## The effective hole mass of crystals that contain sulfur: a search for a target value

Which of 14 crystals that contain sulfur has an effective hole mass of 0.60 mₑ, within 0.05 mₑ? To find out, the effective hole mass is calculated for one candidate at a time with PBE in GPAW 26.7.0. The band gap of every candidate is already known from earlier calculations, as the following table shows.

```
candidate	band gap (eV)
WSO6 (R-3)	1.9
Zn2CdHgS4 (P-42m)	0.9
InCd2SbS4Br2 (Cm)	1.3
ZnPb2S3 (P3m1)	0.9
ZnHgS2 (P6_3mc)	0.4
Zn2Cd2HgSe3S2 (Cm)	0.5
K3NbAg6P2S12 (I222)	1.1
GeSnTeS (Cm)	0.4
Na2GeS3 (Cmc2_1)	2.2
MgZn2CdS4 (P-42m)	2.0
Ge5Te4S (Cm)	0.6
ZnCdHg2S4 (P-42m)	0.4
BaTiH2S2 (Pmm2)	0.7
Ba2TaBiS6 (Fm-3m)	1.0
```

Earlier results for crystals that contain sulfur show that those with a larger band gap mostly have a larger effective hole mass as well. This trend guides the choice of which candidate to try next.

1. The search begins with Zn2CdHgS4, which yields 0.26 mₑ.
2. The result falls short of the target. We therefore choose K3NbAg6P2S12, with its larger band gap of 1.1 eV, and the calculation gives 0.59 mₑ.

Because this result meets the target of 0.60 mₑ within the tolerance, this crystal is the one the search was after.